Which of the sheets that contain selenium meets a set electron affinity

This search looked for an electron affinity of 4.4 eV, within 0.1 eV, among 11 sheets that contain selenium. The electron affinity was computed candidate by candidate with LDA in GPAW. The calculations used structures relaxed beforehand with PBE+D3(BJ).

Earlier calculations had already given the band gap for every candidate. These values are shown in the table.

```
candidate	form	band gap (eV)
Y2Te2Se	parallel, Te over Y	0.59
Pt2SnSe6	2 layers	0.41
ZrHfSe4	2 layers	0.22
HfSn2Se6	single layer	0.18
SbAsTe2Se	3 layers	0.40
Hf4Se3S5	2 layers	0.57
Sb2SeSI2	single layer	1.61
TiPtSnSe6	3 layers	0.41
GaSe	turned 180°, Se over Se	1.49
SnSe2	4 layers	0.43
ZnSe	4 layers	1.53
```

Earlier data on sheets that contain selenium linked a larger band gap with a smaller electron affinity in most cases. This relation, limited to sheets that contain selenium, directed the search. Candidate 1, SnSe2, gave an electron affinity of 5.6 eV. Too high. A larger band gap was sought, and ZnSe, at 1.53 eV, gave 4.3 eV. Target met by ZnSe: 4.3 eV, after two runs.